Adjusting pressure to obtain a given lattice parameter a for Al3InAs2P2 (R3m)

Using tblite 0.8.0 with GFN1-xTB, I determine at which pressure the lattice parameter a of Al3InAs2P2 (R3m) is 4.0159 Å, to within 0.0040 Å. The set of settings I can compute is fixed to 0, 1, 2 and 4 GPa, and no other setting can be checked.

I begin with a run at 2 GPa and obtain 3.9772 Å.

The result so far is too low. Since pressure usually shortens the lattice parameters, I move to 1 GPa, which gives 3.9953 Å.

The linear estimate from the last two runs is about −0.1 GPa. The closest setting is 0 GPa. It gives 4.0149 Å.

With this the target is met, and I close the search after three runs.